## Search among crystals that contain mercury for a target formation energy

The aim is to identify which of 14 crystals that contain mercury has a formation energy of -0.28 eV/atom within 0.03 eV/atom. Candidates are calculated one after another with PBEsol in VASP 6.6.1.

For all candidates, the mean atomic mass is available in advance, as listed below.

```
candidate      structure  mean atomic mass (u)
CdHgSeS             Pmm2                 106.0
Zn3HgTe2Se2         P3m1                 101.2
Zn2Cd3Hg5Te10         P1                 137.3
Hg6Te3SeS2          P31m                 144.1
HgPbTe2             P3m1                 165.7
RbHgCO3F           P-6m2                  52.2
Be5HgTe6              Cm                  84.3
GaHg3             I4/mmm                 167.9
Cu2HgPbSeS3           Cm                  88.8
TlHg           CsCl type                 202.5
FeHg13              C2/m                 190.3
Na2Li4HgPb        P4/mmm                  60.2
Be3HgSe2S2          Pmm2                  56.2
CdHgO2               R3m                  86.2
```

The choice of candidates is guided by earlier results for crystals that contain mercury, in which a higher mean atomic mass mostly goes with a higher formation energy. A first calculation is made for Cu2HgPbSeS3, yielding -0.22 eV/atom. The last result exceeds the target. A candidate with a lower mean atomic mass is therefore calculated: Be5HgTe6 (84.3 u), which yields -0.29 eV/atom. With this result inside the tolerance, the crystal is identified as the one sought, after two runs.